Problem: at which share of Se replaced by S does the density of YCuSeO (P4/nmm) reach 6.4 g/cm³, to within 0.1 g/cm³? We answer this with MACE-MPA-0+D3(BJ) calculations in MACE 0.3.16. Keep in mind that calculations are available only at 0, 25, 50, 75 and 100 %, so the answer has to be one of these settings.

The first run, at 25 %, gives 6.2 g/cm³.

The result falls short of the target. A second point is needed to see the trend, and at 0 % we find 6.4 g/cm³. This meets the target of 6.4 g/cm³ within the tolerance, so no further runs are needed.